# Screening crystals that contain tellurium for a specified Young's modulus

For 14 crystals that contain tellurium, the aim was to find one with a Young's modulus of 71.7 GPa, within 1.0 GPa. The Young's modulus was obtained one candidate at a time, with PET-OMAD-S in UPET.

Earlier calculations have already provided the volume per atom of every candidate. These values are listed here:

```json
[
  {"candidate": "HgZnTe2 (P3m1)", "volume per atom (Å³)": 31.216},
  {"candidate": "HgSnTeSe (R3m)", "volume per atom (Å³)": 26.392},
  {"candidate": "Cd2Cu4Sn2Te7S (Cm)", "volume per atom (Å³)": 28.322},
  {"candidate": "Cd6Te3Se2S (P3m1)", "volume per atom (Å³)": 30.509},
  {"candidate": "Zn6Te2SeS3 (Pmm2)", "volume per atom (Å³)": 22.490},
  {"candidate": "Pb8Te7S (Pmmm)", "volume per atom (Å³)": 32.528},
  {"candidate": "Sr6TeCN2 (P4/mmm)", "volume per atom (Å³)": 25.063},
  {"candidate": "Pb4Te2SeS (P4/mmm)", "volume per atom (Å³)": 30.550},
  {"candidate": "Zn4Te3Se (P-43m)", "volume per atom (Å³)": 26.557},
  {"candidate": "MgTe (zinc blende)", "volume per atom (Å³)": 33.344},
  {"candidate": "BeCdTeSe (Pmm2)", "volume per atom (Å³)": 24.763},
  {"candidate": "GeSnTeS (R3m)", "volume per atom (Å³)": 25.145},
  {"candidate": "ZnHg3Te4 (P-43m)", "volume per atom (Å³)": 32.853},
  {"candidate": "HgZnTe2 (P6_3mc)", "volume per atom (Å³)": 31.226}
]
```

Among crystals that contain tellurium, earlier results indicate that the Young's modulus is mostly lower where the volume per atom is larger. This served as a guide in the search.

For HgZnTe2 (P6_3mc), the first candidate, the Young's modulus came out as 40.2 GPa. To bring the result up, BeCdTeSe was taken next, as its volume per atom of 24.763 Å³ is smaller. It gave 62.9 GPa. Too low a result was obtained, and the next candidate, Zn6Te2SeS3, was picked for its smaller volume per atom of 22.490 Å³. Its result is 71.7 GPa. This agrees with the target of 71.7 GPa within the tolerance, and the search was concluded with this crystal. In total, three runs were made.